16 films with (110) faces are candidates. Target surface energy: 1.567 J/m², within 0.100 J/m². Each is calculated in turn with LDA in the unnamed plane-wave code. From earlier calculations, the candidates have the following mean nearest-neighbour distances.

```
candidate	crystal structure	film	mean nearest-neighbour distance (Å)
Ti2InAg(110)	P4mm	9.3 Å	2.6710
Al2CoNi(110)	P4/mmm	11.9 Å	2.3944
PbS(110)	rock salt	14.6 Å	2.8182
Ni3Sn2Sb2(110)	C2/m	11.3 Å	2.4905
Ta2Nb4C3(110)	C2/m	8.9 Å	2.1071
PbTe(110)	rock salt	4.5 Å	2.9824
BN(110)	zinc blende	7.6 Å	1.4987
Fe3CoB2(110)	Fmm2	7.0 Å	2.0134
Au(110)	fcc	22.9 Å	2.8214
Co2Ni2Pd(110)	I4mm	7.1 Å	2.3643
FeSi(110)	CsCl type	9.7 Å	2.3116
ThS(110)	rock salt	8.0 Å	2.7710
AlN(110)	zinc blende	4.6 Å	1.8075
NiCu2(110)	fluorite	5.6 Å	2.2715
TiAg(110)	P4/nmm	8.0 Å	2.7396
AlAgTe2(110)	I-42d	13.2 Å	2.6063
```

The choice is guided by earlier results for films with (110) faces: where the mean nearest-neighbour distance is larger, the surface energy is mostly lower. Run 1 is AlN(110), with surface energy at 2.699 J/m². The result is too high, so NiCu2(110) follows, its mean nearest-neighbour distance larger at 2.2715 Å. Result 1.726 J/m². Linear estimate from the last two results: mean nearest-neighbour distance about 2.3473 Å. Closest remaining is Co2Ni2Pd(110), at 2.3643 Å, giving 2.578 J/m². With Co2Ni2Pd(110) the result moved away from the target. So mean nearest-neighbour distance is not all that counts, and the search continues. To bring the result down, ThS(110) was tried, having a larger mean nearest-neighbour distance of 2.7710 Å. It gives 1.608 J/m². This crystal lies within tolerance of the target, and the search is complete.